Task: find which of 11 crystals that contain selenium had an elastic constant C11 of 164.29 GPa, within 2.00 GPa. The elastic constant C11 was calculated with PBEsol in the unnamed code, one candidate at a time.

For each candidate the volume per atom had been calculated before. The table gives these values.

<table>
<tr><th>candidate</th><th>volume per atom (Å³)</th></tr>
<tr><td>Mg3TeSeS (P3m1)</td><td>27.1</td></tr>
<tr><td>Mg2HfGeSe6 (R3)</td><td>23.1</td></tr>
<tr><td>Pb2TeSe (R-3m)</td><td>30.8</td></tr>
<tr><td>CdSn2Se2S (P3m1)</td><td>24.1</td></tr>
<tr><td>MgPb3Te2Se2 (R3m)</td><td>28.9</td></tr>
<tr><td>PtSe (P4_2/mmc)</td><td>21.3</td></tr>
<tr><td>ZnCd4Te3Se2 (R3m)</td><td>30.4</td></tr>
<tr><td>Zn6Se5S (R3)</td><td>21.8</td></tr>
<tr><td>Mg2Zn2Te3Se (R3m)</td><td>29.0</td></tr>
<tr><td>AlGaCdSe4 (I-4)</td><td>25.2</td></tr>
<tr><td>MgCd3Se2S2 (P3m1)</td><td>25.8</td></tr>
</table>

Previous results for crystals that contain selenium had shown that the elastic constant C11 was mostly lower where the volume per atom was larger. This was used to pick candidates. The first crystal calculated was AlGaCdSe4, with a result of 54.67 GPa. Below target, so the search went to PtSe, whose volume per atom of 21.3 Å³ is smaller. Result: 164.58 GPa. Its result lay within the tolerance, so this was the crystal looked for. The search ended after two runs.